The task is to find out at which share of Mg replaced by Cu the density of states near the Fermi level of MgO (rock salt) equals 0.526 states/eV per atom, within 0.030 states/eV per atom, using calculations with PBEsol in VASP. We can only run the calculations at the following settings: 25, 50, 75 and 100 %. Values in between are not available.

At 25 %, the first calculation gives 0.168 states/eV per atom. Here is what we know so far: the first run used the end of the range, and its value is too low. The remaining settings all lie on one side of it. Trying 50 % next, we get 0.343 states/eV per atom. A straight line through the last two runs reaches the target at about 76 %. The nearest setting available is 75 %, and it gives 0.527 states/eV per atom. We have hit the target of 0.526 states/eV per atom closely enough, so no more runs are needed. In total the search took three runs.